The question is which of 15 crystals that contain chlorine has a minimum direct gap of 1.718 eV, within 0.200 eV. The minimum direct gap is calculated with PBEsol in the unnamed plane-wave code, one candidate at a time.

The mean atomic mass of each candidate is already known and is listed below.

| candidate | structure | mean atomic mass (u) |
|---|---|---|
| Na2ClF | P4/mmm | 25 |
| KIn2Cl3 | Immm | 63 |
| Rb2SnCl6 | Fm-3m | 56 |
| LiBiPCl | Pmn2_1 | 71 |
| MgCl2 | Pnnm | 32 |
| Na3LiAgBr2Cl3 | Imm2 | 45 |
| K2TeCl6 | Fm-3m | 46 |
| K3I2Cl | P-3m1 | 68 |
| In2SbCl | Pmn2_1 | 97 |
| Mg4ClF7 | Pm | 22 |
| HgPb2Cl6 | I4/mmm | 92 |
| CaCl2 | Pnnm | 37 |
| Cs2InAgCl6 | Fm-3m | 70 |
| Cd2H2BrClO2 | P3m1 | 47 |
| LaClO | P4/nmm | 63 |

Among crystals that contain chlorine, a higher mean atomic mass has mostly come with a smaller minimum direct gap in earlier results, which guides the selection.

1. Starting with Mg4ClF7, the result is 4.304 eV.
2. Since the result is too high, KIn2Cl3 is taken next, with its higher mean atomic mass of 63 u. It gives 2.034 eV.
3. Since the result lies above the target, the next candidate should have a higher mean atomic mass. The choice is K3I2Cl (68 u), giving 3.783 eV.
4. Contrary to the rule of thumb, K3I2Cl lies further from the target, which shows that the mean atomic mass does not decide alone. The search continues. Since the result lies above the target, the next candidate should have a higher mean atomic mass. The choice is In2SbCl (97 u), giving 0.495 eV.
5. Drawn through the last two results, a straight line meets the target at a mean atomic mass of about 86 u. Nearest among those left is HgPb2Cl6, at 92 u. It yields 1.825 eV.

This crystal is therefore the one sought, found after five runs.